**A search over crystals of three elements for a chosen value of effective electron mass**

Our task is to find, among 9 crystals of three elements, a crystal whose effective electron mass is 0.100 mₑ, within 0.010 mₑ. Each candidate is calculated in turn with r2SCAN+D4, using VASP 6.6.1. The crystal structures used here had been relaxed beforehand with r2SCAN. Earlier calculations give the following values of minimum direct gap for the candidates.

| candidate | minimum direct gap (eV) |
|---|---|
| ZnCd3Se4 (P2_1) | 1.2 |
| Al2SiO5 (P-1) | 6.8 |
| Zn5Cd3S8 (P3m1) | 1.7 |
| Ca5ZnO6 (P-6m2) | 3.0 |
| Al3SbAs2 (Cm) | 1.5 |
| MgZnSe2 (R3m) | 2.2 |
| MgHg4S5 (I-4) | 0.6 |
| Zn5Te3Se2 (Cm) | 1.6 |
| CaCu2O2 (I4_1/amd) | 1.7 |

A useful guide comes from earlier results for crystals of three elements. Those with a larger minimum direct gap mostly have a larger effective electron mass, so we pick candidates with this in mind.

First we calculate Al3SbAs2 and find 0.324 mₑ. This is too high, so we turn to a crystal with a smaller minimum direct gap: MgHg4S5, whose minimum direct gap is 0.6 eV. It gives 0.078 mₑ. A linear estimate from the last two results points to a minimum direct gap of about 0.7 eV. Of those left, ZnCd3Se4 is nearest at 1.2 eV. It gives 0.104 mₑ. The search is finished, since this crystal comes close enough to 0.100 mₑ. It took three runs.